## Worked example: choosing from crystals that contain germanium by shear modulus

We are given 11 crystals that contain germanium and wish to find one whose shear modulus lies within 1.00 GPa of 30.42 GPa. The shear modulus is computed for a single candidate at a time, with WC in SIESTA. From earlier calculations, the formation energy of each candidate is already known, as listed below.

```
candidate,formation energy (eV/atom)
Zn2Ge (antifluorite),0.174
GeSn (P3m1),0.075
GeSn (zinc blende),0.022
GeTe (NiAs type),-0.051
GePb2C (R3m),1.045
Mg8Si3Ge (Pm-3m),-0.202
GeSn (P-3m1),0.119
Mg8SiGe3 (Pm-3m),-0.273
GeTe (R3m),-0.122
HfGeO4 (I-4m2),-2.543
MgGeN2 (R-3m),-0.626
```

In earlier results for crystals that contain germanium, those with a higher formation energy have mostly had a lower shear modulus, so we choose candidates with this in mind. For the first candidate, MgGeN2, we obtain a shear modulus of 151.15 GPa. That is too high, so we turn to a crystal with a higher formation energy: Zn2Ge, whose formation energy is 0.174 eV/atom. It gives 17.58 GPa. Drawing a straight line through the two most recent results, we expect the target near a formation energy of 0.097 eV/atom. The closest remaining candidate is GeSn (P-3m1), at 0.119 eV/atom, which yields 21.98 GPa. Too low, so a lower formation energy is wanted. We take GeTe (R3m) (−0.122 eV/atom), which yields 37.71 GPa. A straight line through the last two results puts the target at a formation energy of about −0.010 eV/atom. Of the candidates left, GeSn (zinc blende) (0.022 eV/atom) comes nearest, and it gives 30.34 GPa. This is the crystal that meets the target of 30.42 GPa, and we stop after five runs.